The aim was to find the pressure that brings the lattice parameter a of Ru (hcp) to 2.7193 Å, within 0.0009 Å. The calculations used GFN1-xTB in tblite. No setting other than 0, 1.5, 3 and 4.5 GPa is accessible to the calculations.

The starting point was 0 GPa, which gave 2.7314 Å.

So far the result is too high. It is known that pressure usually shortens the lattice parameters. The search therefore moves to 1.5 GPa. There the value is 2.7248 Å.

A straight line through the last two runs reaches the target at about 2.8 GPa. The nearest available setting is 3 GPa, which gave 2.7187 Å.

This meets the tolerance. In total, the search required three runs.